Searching crystals that contain tin for a chosen volume per atom

We're looking among 9 crystals that contain tin for one with a volume per atom of 15.870 Å³, give or take 0.800 Å³. Each candidate is calculated with PBE in VASP, one after the other. The table gives the mean atomic mass for each candidate, which we have already.

```
candidate                  mean atomic mass (u)
Ge3Sn3P6N2 (P-6)                           56.3
SnPb3Te2Se2 (I4/mmm)                      144.2
HfSnPb2O6 (I4/m)                           80.8
SrHf2SnO6 (P4/mmm)                         65.9
K2Sn2SbP (P3m1)                            78.1
CsSnF3 (cubic perovskite)                  61.7
SnPb3Te4 (Cmmm)                           156.3
MgCd2SnO4 (P4mm)                           54.0
Si8GeSnC10 (C222)                          26.8
```

We can lean on what is known for crystals that contain tin. There, those with a higher mean atomic mass have mostly shown a larger volume per atom, and this guides the choice.

1. For the first run we take Ge3Sn3P6N2 and get 23.437 Å³.
2. Too high. We go to a lower mean atomic mass and take Si8GeSnC10, whose mean atomic mass is 26.8 u. That gives 11.171 Å³.
3. The result is below the target, so we pick a crystal with a higher mean atomic mass, namely MgCd2SnO4 at 54.0 u, and get 15.325 Å³.

That meets the target of 15.870 Å³ within the tolerance, so this crystal is the answer. The search took three runs.